**Ge6TeSe5 (C2/m): finding the pressure that gives a chosen density**

Using r2SCAN in VASP 6.6.1, I searched for the pressure that brings the density of Ge6TeSe5 (C2/m) to 5.91 g/cm³, within 0.04 g/cm³. The settings are limited to 0, 2, 4 and 8 GPa, so any run has to use one of them.

At 0 GPa, the first run gave 5.65 g/cm³. The value so far is too low. Since pressure raises the density, I moved to 4 GPa, which gave 6.14 g/cm³.

A linear estimate from the last two runs points to about 2.1 GPa. I used 2 GPa, the closest available setting, and it gave 5.92 g/cm³. Since this lies within the tolerance, no further runs were needed. The search took three runs in total.

Here is the complete list of runs, in the sequence in which I made them:

```
pressure (GPa)  density (g/cm³)
0                          5.65
4                          6.14
2                          5.92
```